Target effective electron mass within crystals that contain hafnium

Among 8 crystals that contain hafnium, one with an effective electron mass of 1.062 mₑ within 0.040 mₑ is sought. vdW-DF2 calculations in SIESTA, one candidate at a time. Geometries come from a relaxation with PBEsol.

Known band gaps of the candidates, taken from earlier calculations, are listed below.

```
candidate           band gap (eV)
HfSiGe2O8 (C2/m)             2.21
Y4Hf3TiO14 (R-3m)            3.00
Y2HfTiO7 (Imma)              2.97
ZrHfSnPbO6 (F-43m)           2.24
HfGeO4 (Pmn2_1)              3.64
Hf3Ge3N8 (R3)                1.20
Hf3Si3N8 (P-6)               2.47
HfTiO4 (Pmn2_1)              3.42
```

For crystals that contain hafnium, earlier results link a larger band gap mostly to a larger effective electron mass. The choice of candidates follows this.

First candidate: ZrHfSnPbO6, 0.281 mₑ. Since the result falls short, the next pick has a larger band gap: HfTiO4 at 3.42 eV, yielding 1.054 mₑ. Close enough to 1.062 mₑ, so this is the crystal sought.